Goal: an effective electron mass of 0.70 mₑ, within 0.02 mₑ. Candidates: 11 crystals of space group Cm that contain selenium. Method: PBE in GPAW 26.7.0, one candidate per run. The minimum direct gap of every candidate is known from earlier calculations. Here they are.

```
candidate     minimum direct gap (eV)
AlGaIn2Se6                      0.833
Zn2Cd3TeSe4                     0.582
Cd2TeSe                         0.425
Na3Ag3Au2Se4                    0.698
Ge5Te3SeS                       0.645
Cs4SnPbSe6                      1.087
LuTa2AlSe8                      0.533
Li4SiGeSe6                      1.780
ScInSe3                         0.566
BiSb3Te4Se2                     0.515
AlGa2InSe6                      0.475
```

Among crystals of space group Cm that contain selenium, earlier results link minimum direct gap and effective electron mass. A larger minimum direct gap mostly means a larger effective electron mass. We pick candidates on that basis.

Zn2Cd3TeSe4 is calculated first. Its effective electron mass is 0.06 mₑ. This is too low, so we need a larger minimum direct gap. Cs4SnPbSe6 has 1.087 eV. Its result is 0.66 mₑ. Too low. Next is Li4SiGeSe6, whose minimum direct gap is larger (1.780 eV). The result is 0.69 mₑ. This crystal fits. The search stops here.